This section searches 13 crystals that contain sodium for a band gap of 1.841 eV, within 0.100 eV. Each candidate is calculated in turn with PBEsol in VASP.

For each candidate, the mean nearest-neighbour distance is already known from previous calculations. The table collects these values.

| candidate | mean nearest-neighbour distance (Å) |
|---|---|
| NaCuH2S2 (C2) | 1.73 |
| Na2InAgF6 (Fm-3m) | 2.30 |
| K3Ba2NaSn2O8 (P1) | 2.27 |
| Na4ZnAsP (R3m) | 2.63 |
| NaInTeS (I2_12_12_1) | 2.63 |
| Na5InGe2 (P2_1/m) | 2.87 |
| NaTlO (P6_3mc) | 2.35 |
| Na2ZnGeO4 (P-3m1) | 2.06 |
| Na6ZnCd2 (C2/m) | 2.98 |
| NaIO4 (I4_1/a) | 1.91 |
| NaLaSn2O6 (Amm2) | 2.14 |
| CsNa3F4 (Pm-3m) | 2.62 |
| Na2ZnSnO4 (C222_1) | 2.03 |

Within crystals that contain sodium, the band gap is mostly smaller where the mean nearest-neighbour distance is larger. This rule from earlier results directs the search.

Candidate 1 is Na2InAgF6, with a band gap of 0.805 eV. The value is below the target. The next candidate should have a smaller mean nearest-neighbour distance. NaIO4 has 1.91 Å, and it gives 1.819 eV. This value is close enough to the target. No further crystal is checked.